The question here is which of 10 crystals that contain cadmium has a maximum zone-centre phonon frequency without LO shift of 203.8 cm⁻¹, within 20.0 cm⁻¹, with the maximum zone-centre phonon frequency without LO shift calculated for one candidate at a time at the PET-OMat-S level in UPET. Earlier calculations provide the mean nearest-neighbour distance for every candidate, as summarised below.

| candidate | structure | mean nearest-neighbour distance (Å) |
|---|---|---|
| MgCdMo2O8 | P2 | 1.891 |
| Ba2CdHgO4 | P4/mmm | 2.265 |
| Cd4TeSeS2 | P3m1 | 2.626 |
| MgCdHg3Se5 | Imm2 | 2.673 |
| Cd2Ge2AsP3 | C2 | 2.431 |
| Cd3Hg3P4 | P-42m | 2.730 |
| CdAuGe8 | Cmmm | 2.593 |
| BaCd | CsCl type | 3.699 |
| BaCaCd4Sb4 | P2/m | 3.011 |
| Be2Cd3TeS4 | I-4m2 | 2.374 |

Earlier results for crystals that contain cadmium show that those with a larger mean nearest-neighbour distance mostly have a lower maximum zone-centre phonon frequency without LO shift, and this trend guided the choice of candidates.

The first candidate is MgCdHg3Se5, whose maximum zone-centre phonon frequency without LO shift comes out as 273.4 cm⁻¹. Too high a result leads next to Cd3Hg3P4, whose mean nearest-neighbour distance of 2.730 Å is larger, and the calculation gives 234.8 cm⁻¹. As the result exceeds the target, the search turns to a crystal with a larger mean nearest-neighbour distance, namely BaCaCd4Sb4 (3.011 Å), and obtains 142.1 cm⁻¹. Taken together, the results obtained so far and the rule that guided the search place the desired crystal at a mean nearest-neighbour distance between 2.730 Å and 3.011 Å, yet none of the untried candidates falls within that window. The closest value came from Cd3Hg3P4, at 234.8 cm⁻¹.